To find the biaxial strain in the (0001) plane for which the band gap of K6ZnTe4 (P6_3mc) equals 1.756 eV within 0.010 eV, we run a series of PBE calculations in GPAW. Runs can be carried out at -2, -1, 0, +1 and +2 % but not in between or beyond these settings.

At 0 %, the starting point, the result is 1.625 eV. The result lies below the target. To learn which way to go, we add a run at +2 %, which gives 1.505 eV.

A linear estimate from the last two results puts the target near −2.2 %. We therefore run at −2 %, the closest available setting, and obtain 1.751 eV. At −2 % the result of 1.751 eV is close enough to 1.756 eV, so we stop here after three runs.

The table below lists all of these runs in the order in which they were made.

```
strain (%)  band gap (eV)
0                   1.625
2                   1.505
−2                  1.751
```